Search over biaxial strain in the (0001) plane for a set density in AlCuO2 (P6_3/mmc)

The aim is to find the biaxial strain in the (0001) plane at which the density of AlCuO2 (P6_3/mmc) reaches 5.401 g/cm³, to within 0.020 g/cm³. Calculations with rigid-ion Morse in LAMMPS 22 Jul 2025 are used for this. The choice of setting is confined to -3.6, -2.4, -1.2 and 0 %.

At 0 %, the first result is 5.170 g/cm³. So far the value is too low. It is known that stretching a crystal usually lowers its density. Accordingly, -1.2 % is tried next and gives 5.287 g/cm³. Drawing a straight line through the last two results gives about -2.4 %, so the next run is at -2.4 %, the nearest setting. It gives 5.409 g/cm³. That meets the target of 5.401 g/cm³ within the tolerance, and the search stops after three runs.